The task is to find the uniaxial strain along z at which Cu (fcc) has a pressure of -3.9 GPa, to within 0.2 GPa. The calculations use r2SCAN in the unnamed plane-wave code. For this question, results exist at +0.5, +1, +1.5, +2, +2.5 and +3 % only.

The search starts at +0.5 %, and the value there is -0.8 GPa. The value so far is too high. Since stretching a crystal lowers the pressure in it, the next setting to try is +2 %, which gives -3.1 GPa. A straight line through the last two runs reaches the target at about +2.52 %. The nearest available setting is +2.5 %, which gives -3.8 GPa. Since this lies within the tolerance, the search is finished.